# Adjustment of share of In replaced by Ga to reach a target lattice parameter a in AlIn3P4 (I-42m)

Calculations with PBEsol in VASP are used to find the share of In replaced by Ga at which the lattice parameter a of AlIn3P4 (I-42m) comes to 5.440 Å, to within 0.020 Å. Calculations are available only at 0, 16.7, 66.7, 83.3 and 100 %.

The first run, at 83.3 %, gives 5.501 Å. The value is higher than the target. To establish which way to proceed, a second calculation is performed at 66.7 %, which yields 5.559 Å. The previous step proved to be in the wrong direction. The next run is placed on the other side, at 100 %, and returns 5.446 Å. This lies within the tolerance, and no further runs are required.